My aim is a crystal among 8 crystals of 5 elements with an effective electron mass of 0.41 mₑ, give or take 0.02 mₑ. I run PBEsol calculations in SIESTA for one candidate after another.

I start from earlier calculations, which give the band gap for every candidate:

| candidate | band gap (eV) |
|---|---|
| SrCaLi4Nb4O14 (Amm2) | 1.91 |
| Ba4ZrTiSn2O12 (I4/mmm) | 1.78 |
| Mg4Hg2Te4SeS (C2) | 1.13 |
| HfCu2HgSeS3 (Cm) | 0.71 |
| Na3LiAgBr2Cl3 (Imm2) | 2.84 |
| Na6Se2ClO8F (Fm-3m) | 3.35 |
| Zn4Hg2Te4SeS (C2) | 0.33 |
| Al2Ga3Sb2As2P (Cm) | 0.52 |

I used a trend from earlier results for crystals of 5 elements. Those with a larger band gap mostly also have a larger effective electron mass.

Starting with Na6Se2ClO8F, I get 0.61 mₑ for the effective electron mass. Above target, so the next candidate is Na3LiAgBr2Cl3, with a smaller band gap of 2.84 eV. It gives 0.40 mₑ. With this result, I have found the crystal I was looking for, after two runs.